**Finding the biaxial strain in the (100) plane that gives AlAgS2 (I-42d) a chosen mean nearest-neighbour distance**

We want to find the biaxial strain in the (100) plane at which AlAgS2 (I-42d) has a mean nearest-neighbour distance of 2.3305 Å, within 0.0008 Å. To find it, we use calculations with PBEsol, carried out in GPAW 26.7.0. Calculations are available only at the following settings: -2, -1, 0, +1 and +2 %.

The first run, at +2 %, gives 2.3341 Å. The value so far is too high. Since stretching a crystal usually moves its atoms apart, the next setting should lie on the side this indicates, so we try 0 %. It gives 2.3267 Å. From a straight line through the two most recent results, the target lies at about +1.0 %. So the next run is at +1 %, the nearest available setting. It gives 2.3302 Å. That is close enough to 2.3305 Å, and the search stops after three runs.